### Searching crystals of three elements for a target minimum direct gap

The aim is to find, among 13 crystals of three elements, one whose minimum direct gap is 4.7 eV to within 0.2 eV. Each candidate is calculated in turn with HSE06, using VASP 6.6.1. The geometries come from an earlier relaxation with PBE.

The following table gives the known mean atomic mass of each candidate.

```
candidate  structure  mean atomic mass (u)
CoCO3           R-3c                 23.79
HfSO           P2_13                 75.52
Zr3GeO8         Amm2                 39.52
ZnGeO3          C2/c                 37.20
Cd6TeSe5        P3m1                 99.74
HfPbO3          P4mm                 86.74
AlIn2N3        I-4m2                 49.77
GeSnN2          Ima2                 54.84
LuY3O6            R3                 53.77
Ca6GaN5     P6_3/mcm                 31.69
PbSnS2          R-3m                 97.51
CdPbTe2         R-3m                143.70
Y2MgS4         P-6m2                 47.19
```

Past results for crystals of three elements point the way: a higher mean atomic mass has mostly come with a smaller minimum direct gap, and the choice follows from that. The first candidate is Zr3GeO8, and its minimum direct gap comes out as 4.1 eV. Below the target. Ca6GaN5 has a lower mean atomic mass, 31.69 u, and gives 1.8 eV. This time the rule of thumb did not hold: Ca6GaN5 took us further from the target. So the mean atomic mass is not all that matters here. The search goes on. Since the result is too low, I moved to a crystal with a lower mean atomic mass, namely CoCO3 (23.79 u), which gives 4.8 eV. That fits the target of 4.7 eV, so this crystal is the answer.